Finding the thickness of a film with (100) faces that gives ZnGeN2 (Pna2_1) a chosen minimum direct gap

For ZnGeN2 (Pna2_1), we look for the thickness of a film with (100) faces at which the minimum direct gap comes to 1.025 eV, within 0.010 eV. Each run is a calculation with PBE in Quantum ESPRESSO 7.5. Calculations are available only at the following settings: 5.5, 8.3, 11 and 13.8 Å.

A first run at 8.3 Å yields 1.196 eV.

This is too high, and a single run does not show which way to go. So a second run is made at 11 Å. It gives 1.060 eV.

The direction was right, but the step was too small. A run further on, at 13.8 Å, gives 1.028 eV.

That is close enough to 1.025 eV, and the search stops after three runs.

The table below lists all of these runs in the order in which they were made.

```json
[
  {"thickness (Å)": 8.3, "minimum direct gap (eV)": 1.196},
  {"thickness (Å)": 11, "minimum direct gap (eV)": 1.060},
  {"thickness (Å)": 13.8, "minimum direct gap (eV)": 1.028}
]
```